Among 9 crystals that contain barium, we want one whose minimum direct gap is 5.412 eV, within 0.070 eV. The minimum direct gap is calculated for each candidate in turn, with HSE06@PBE in GPAW 26.7.0. We did not relax the structures in this step. That had already been done with PBE. The mean atomic mass of each candidate is already known and is listed below.

```
candidate                  mean atomic mass (u)
Ba4SrZr5O15 (Cmmm)                           53
Ba2MgF6 (P-3m1)                              46
CsBaI3 (cubic perovskite)                   130
Ba2HfO4 (I4/mmm)                             74
BaAg2S2 (P-3m1)                              83
Ba2CdB6O12 (R-3)                             31
BaSrZr2O6 (Pmm2)                             50
BaHfAl2O6 (Imm2)                             47
BaSrZrHfO6 (F-43m)                           59
```

The choice is guided by earlier results for crystals that contain barium, where a higher mean atomic mass usually came with a smaller minimum direct gap.

The first candidate is BaSrZrHfO6, and its minimum direct gap comes out at 5.227 eV.

Since the value is too low, we try Ba4SrZr5O15, which has a lower mean atomic mass of 53 u. Result: 5.176 eV.

That went the wrong way. Ba4SrZr5O15 does not follow the rule of thumb, which tells us mean atomic mass is not all that counts. On with the search. Since the value is too low, we try BaHfAl2O6, which has a lower mean atomic mass of 47 u. Result: 5.711 eV.

The straight line through the two most recent results hits the target at about 50 u in mean atomic mass. Nearest remaining is BaSrZr2O6, at 50 u, giving 5.401 eV.

That matches the target of 5.412 eV, and the search ends with this crystal.